**Tuning the pressure of Si (diamond) by isotropic strain**

At what isotropic strain does Si (diamond) have a pressure of -5.70 GPa, to within 0.40 GPa? I find out with calculations in the unnamed code, using PBE. For this question I am restricted to runs at -3, -2.5, -2, -1.5, -1, +0.5, +1, +1.5, +2, +2.5 and +3 %.

A first calculation at -2.5 % yields 7.92 GPa. With the value too high at this point, I use the fact that compressing the lattice raises the pressure. Accordingly I run -2 % next, which gives 6.12 GPa. The linear estimate through the last two points is +1.28 %. Taking the nearest available setting, +1.5 %, I obtain -3.60 GPa. The last step went the right way but not far enough, so I go on to +2 %. It gives -4.64 GPa. A straight line through the last two runs reaches the target at about +2.51 %. The nearest setting available is +2.5 %, which gives -5.60 GPa. This meets the target of -5.70 GPa within the tolerance, so no further run is needed.